Search over biaxial strain in the (001) plane for Li2HClO (Pnma), target mean nearest-neighbour distance 1.6229 Å within 0.0004 Å, using PET-OMAD-S in UPET. Choice of setting is restricted to -1.2, 0, +1.2 and +2.4 %.

The first setting, 0 %, gives 1.6193 Å.

Stretching a crystal usually moves its atoms apart. With the value too low, this points to +1.2 %, which gives 1.6215 Å.

A straight line through the last two runs reaches the target near +2.0 %. The nearest available setting is +2.4 %, which gives 1.6229 Å.

The target of 1.6229 Å is met within tolerance, so the search stops here.